Exercise: screening crystals that contain cadmium by minimum direct gap

Calculations with WC in FLEUR, one candidate at a time, are used to find which of 15 crystals that contain cadmium has a minimum direct gap of 1.65 eV, within 0.20 eV. The atomic positions and cell shapes come from an earlier relaxation with PBE. The table below lists the candidates with their mean atomic mass, which is already known.

```
candidate,structure,mean atomic mass (u)
Cd4Te3Se,P3m1,113.9
ZnCd2S3,I-4m2,64.4
CdS,wurtzite,72.2
MgCd2SnO4,P4mm,54.0
MgGa4CdO8,F-43m,38.8
Cd3Te2S,I-4m2,104.1
CdCu6Cl8,Fm-3m,51.8
CdAl2O4,spinel,32.9
Li6CdCl8,Fm-3m,29.2
Na6CdCl8,Fm-3m,35.6
CdPbSe2,P3m1,119.4
MgCdTe2,R3m,98.0
Cd4SiSnO8,F-43m,51.7
Cd4Te3Se,R3m,113.9
Cd4SeS3,Pmm2,78.1
```

Among crystals that contain cadmium, a higher mean atomic mass mostly goes with a smaller minimum direct gap, according to earlier results. This helps us choose the next candidate. Starting with CdCu6Cl8, we find a minimum direct gap of 0.15 eV. Since the value is too low, we look for a lower mean atomic mass. Li6CdCl8, at 29.2 u, gives 4.05 eV. Drawing a straight line through the last two points, we expect the target near a mean atomic mass of 43.1 u. The closest remaining candidate is MgGa4CdO8, at 38.8 u, which yields 2.08 eV. This is too high, so we turn to a crystal with a higher mean atomic mass: Cd4SiSnO8, with 51.7 u. It gives 0.35 eV. The last step is to compare the remaining candidates with the range the search now calls for. By the search rule and the results so far, a mean atomic mass between 38.8 u and 51.7 u is needed to reach 1.65 eV. None of the untried candidates has one. With four runs made in total, the search ends, and the closest result belongs to MgGa4CdO8, with 2.08 eV.